## Searching crystals that contain nitrogen for a given density

Here is the search for a density of 9.05 g/cm³, within 0.20 g/cm³, among 10 crystals that contain nitrogen. Each candidate was calculated in turn with AM05 in SIESTA 5.4.2.

Each candidate's mean atomic mass was known in advance:

| candidate | structure | mean atomic mass (u) |
|---|---|---|
| Hf2SiGe3N8 | Pm | 51 |
| Sc3Ga2InN6 | Cm | 39 |
| ZnSiN2 | R3m | 30 |
| TiMoCN | P3m1 | 42 |
| Si3N4 | P6_3/m | 20 |
| ScAlN2 | R-3m | 25 |
| CrMoN2 | P-3m1 | 44 |
| Ba2N | R-3m | 96 |
| BN | wurtzite | 12 |
| HfTiNb2C2N2 | P3m1 | 58 |

For crystals that contain nitrogen, previous results suggest that the mean atomic mass and the density mostly rise together. Candidates with a higher mean atomic mass should therefore have a higher density, and I chose on that basis.

The first candidate was Sc3Ga2InN6, and its density came out as 5.95 g/cm³. That is too low, so the next candidate needed a higher mean atomic mass: HfTiNb2C2N2, with 58 u. It gave 8.97 g/cm³. This one fits, and the search ended after two runs.